At which strain along [001] under uniaxial stress does the density of Pd2SiGe (Pmc2_1) reach 8.536 g/cm³, within 0.004 g/cm³? Calculations with PBEsol in VASP 6.6.1 answer this. At settings other than -2, -1, 0, +1 and +2 %, no runs can be done.

The search begins at 0 %, with a result of 8.568 g/cm³.

So far the result is too high. Because stretching a crystal usually lowers its density, the search turns to +1 %. The run there gives 8.548 g/cm³.

Drawing a straight line through the last two points puts the target near +1.6 %, so +2 % comes next and gives 8.539 g/cm³.

This falls within the tolerance, so the search for 8.536 g/cm³ ends with three runs.